For MgSnO2 (P4mm), we vary the pressure until the minimum direct gap matches 1.823 eV within 0.020 eV. All runs use LDA in Quantum ESPRESSO 7.5. The available settings are limited to 0, 2, 4 and 6 GPa.

The first run, at 4 GPa, gives 1.720 eV.

Since one run alone does not reveal the direction and the value is too low, we try 2 GPa next and obtain 1.819 eV.

This satisfies the tolerance, and the search concludes.